This search looks for the share of S replaced by Se that brings the volume per atom of ZnHgSnS4 (I-4) to 25.990 Å³ within 0.200 Å³. All runs use PBEsol in GPAW. Runs are possible only at the following settings: 0, 25, 50, 75 and 100 %.

A first run at 100 % comes out at 26.780 Å³. Starting from an end setting gave a result that is too high. The search therefore proceeds in the one direction left open, to 75 %, where the result is 26.032 Å³. With this result inside the tolerance, no further runs are needed.